# Adjusting strain along [001] under uniaxial stress to set the transverse strain of SiC (zinc blende)

The question is at which strain along [001] under uniaxial stress the transverse strain of SiC (zinc blende) equals −0.6 %, to within 0.1 %. It is answered by LDA calculations carried out in CP2K. Runs are available only at the following settings: -2.4, -1.2, +1.2 and +2.4 %.

The initial calculation at +1.2 % yields −0.3 %. Because a crystal that is stretched in one direction usually shrinks across it, and the value obtained so far is too high, the search moves to +2.4 %. This run gives −0.6 %. This is within the tolerance, and the search ends.